This memo describes a search for the biaxial strain in its plane at which HfTe2 (single layer) has a minimum optical phonon frequency of 83.42 cm⁻¹, with a tolerance of 0.50 cm⁻¹. The calculations use PW91 in GPAW. Only the following settings can be evaluated: 0, +1, +2 and +3 %.

An initial run is made at +2 % and gives 80.63 cm⁻¹. This is below the target. As a single run does not show in which direction to move, a second run is made at +3 %. It gives 76.61 cm⁻¹. A straight line through the last two runs reaches the target at about +1.3 %. The nearest available setting is +1 %, which gives 83.21 cm⁻¹. This satisfies the tolerance, and the search is concluded.